For ZrHf2TiN4 (Pmm2), the question is which biaxial strain in the (001) plane yields a volume per atom of 11.20 Å³, within 0.03 Å³. The answer is sought through PET-MAD-S 1.6 calculations performed with UPET. Calculations are available only at the following settings: -2, -1, 0, +1 and +2 %.

The run at 0 % returns 11.34 Å³.

At this stage the result is too high. It is known that stretching a crystal usually gives it more volume. The search therefore moves to -1 %, where the value is 11.19 Å³.

This lies within the tolerance, and the search ends here.

By interpolation, a value of precisely 11.20 Å³ corresponds to roughly -0.93 %.